**Matching a target maximum gap near the Fermi level within zinc-doped crystals**

To find a maximum gap near the Fermi level of 2.8 eV within 0.2 eV among 13 zinc-doped crystals, candidates are calculated one at a time with r2SCAN in VASP 6.6.1. Earlier calculations give the following values of change in volume per atom for the candidates.

| candidate | crystal structure | defect | change in volume (%) |
|---|---|---|---|
| CdHgS2 | P-4m2 | Zn-doped, cell of 32 atoms | -1.7 |
| AlPO4 | C222_1 | Zn-doped, cell of 24 atoms | -0.1 |
| BeO | P4_2/mnm | Zn-doped, cell of 32 atoms | 4.1 |
| GaAlAs2 | P3m1 | Zn-doped, cell of 36 atoms | -0.2 |
| CsAu | CsCl type | Zn-doped, cell of 32 atoms | 1.0 |
| Cd2HgTe3 | Pm | Zn-doped, cell of 24 atoms | -1.7 |
| In2AsP | P3m1 | Zn-doped, cell of 36 atoms | -1.5 |
| Ga2InAs2P | P3m1 | Zn-doped, cell of 24 atoms | -2.6 |
| Mg2AlAgS4 | I-42m | Zn-doped, cell of 40 atoms | -0.7 |
| AlBO3 | R-3c | Zn-doped, cell of 40 atoms | 2.9 |
| ScAlN2 | R-3m | Zn-doped, cell of 32 atoms | 1.2 |
| GaB5As6 | Pmm2 | Zn-doped, cell of 24 atoms | 3.9 |
| MgSiO3 | C2/c | Zn-doped, cell of 40 atoms | 0.4 |

Among zinc-doped crystals, a larger change in volume per atom has mostly gone with a larger maximum gap near the Fermi level in earlier results. The choice is guided by this.

The first candidate, Zn-doped Ga2InAs2P, gives 0.6 eV. This is too low, so a crystal with a larger change in volume per atom follows: Zn-doped Mg2AlAgS4 (-0.7 %), which gives 2.9 eV. The search therefore ends here, with this crystal as the one sought.